Crystals of three elements screened for a target band gap

The question addressed here is which of 12 crystals of three elements reaches a band gap of 1.71 eV, with a tolerance of 0.10 eV. It is answered by calculating the band gap with MS2 in GPAW 26.7.0, candidate by candidate. All structures used here were previously relaxed with r2SCAN. The table below gives the known mean atomic mass for every candidate.

\begin{tabular}{lr}
\hline
candidate & mean atomic mass (u) \\
\hline
ZrSiO4 (Cmmm) & 30.6 \\
Mg4Se3S (P3m1) & 45.8 \\
NiAg2Sn (P4/nmm) & 98.3 \\
BaCu2As2 (I4/mmm) & 82.9 \\
ScIn3O6 (R3) & 48.5 \\
Y2Mg3Cd5 (Amm2) & 81.3 \\
V10Si3Ge3 (P-62m) & 50.7 \\
B2AsN (Pmn2\_1) & 27.6 \\
Al2GaAs3 (Imm2) & 58.1 \\
Ni3PtSi4 (Pm) & 60.4 \\
BiFeO3 (R3c) & 62.6 \\
Rb4SiO4 (P-1) & 48.2 \\
\hline
\end{tabular}

For crystals of three elements, previous results show a tendency for the band gap to be smaller where the mean atomic mass is higher. This is used to guide the search.

The initial calculation, for Mg4Se3S, returns 3.49 eV.

That is too high, so the next candidate has a higher mean atomic mass: Y2Mg3Cd5, at 81.3 u. It gives 0.00 eV.

From the last two results, a linear estimate suggests a mean atomic mass of about 63.9 u. The nearest candidate still available is BiFeO3, with a mean atomic mass of 62.6 u. It returns 0.58 eV.

With the value too low, Rb4SiO4 is chosen next for its lower mean atomic mass of 48.2 u. The calculation returns 3.08 eV.

The straight line defined by the last two results meets the target at a mean atomic mass of approximately 56.1 u. The next calculation is therefore for Al2GaAs3, whose mean atomic mass of 58.1 u is the closest available, and it gives 1.73 eV.

This is close enough to the target of 1.71 eV, and the search concludes with this crystal after five runs.